This section determines the strain along [1-100] under uniaxial stress at which the minimum direct gap of AlGaIn2Se3S (P3m1) reaches 0.55 eV, within 0.01 eV. The answer is obtained from LDA calculations in SIESTA. Structural relaxation preceded the calculations and was carried out with PBE+D3(BJ). The available runs are restricted to the settings -1.6, -0.8, 0, +0.8 and +1.6 %.

The initial run is made at 0 % and gives 0.49 eV. This is below the target, and a single run does not show in which direction to move. A second run is therefore made at -1.6 %. It gives 0.60 eV. From the last two runs, a linear estimate puts the target at approximately -0.87 %. The next run is therefore at -0.8 %, the nearest setting available, and gives 0.55 eV. With this result the target of 0.55 eV is met within the tolerance, and the search ends.